Calculations with HSE06 in the unnamed code were used to determine at which thickness of a film with (110) faces the electron affinity of AlN (zinc blende) came to 2.497 eV, within 0.040 eV. The crystal structures had been relaxed with r2SCAN before these calculations were made. Runs were possible at 4.6, 9.3, 13.9 and 18.6 Å and at no intermediate or further settings.

A first run was made at 13.9 Å and gave 2.378 eV. The value was too low. Since one run alone did not show which way to go, a second run followed at 18.6 Å, giving 2.329 eV. Reversing the direction of the last step, a run at 9.3 Å gave 2.506 eV. Since this fell within the tolerance, the search stopped after three runs.